We search 12 crystals of space group P6_3/mmc for one whose mean nearest-neighbour distance equals 2.0721 Å within 0.0400 Å. Each candidate requires a calculation with SCAN, carried out in VASP 6.6.1. The table below lists the candidates together with their mean atomic mass, which is already known.

```
candidate  mean atomic mass (u)
InSiPb                   116.70
ZrNi2Sn                   81.83
InCuO2                    52.59
NaLiO                     15.31
Ta2Sb                    161.22
Mg3In                     46.93
WP2                       81.93
CaHCl                     25.51
ZrRu2                     97.79
MnIr3                    157.90
CaHBr                     40.33
CaHI                      56.00
```

Since earlier results for crystals of space group P6_3/mmc show that a higher mean atomic mass mostly comes with a larger mean nearest-neighbour distance, the candidates are chosen with this in mind.

Starting with Ta2Sb, the mean nearest-neighbour distance is found to be 2.7776 Å. Too high. We move to a lower mean atomic mass and take CaHI, whose mean atomic mass is 56.00 u. The result is 2.6620 Å. The result exceeds the target. The next candidate therefore has a lower mean atomic mass: NaLiO (15.31 u), which gives 2.0998 Å. Since this is within the tolerance, this crystal is the one that was looked for.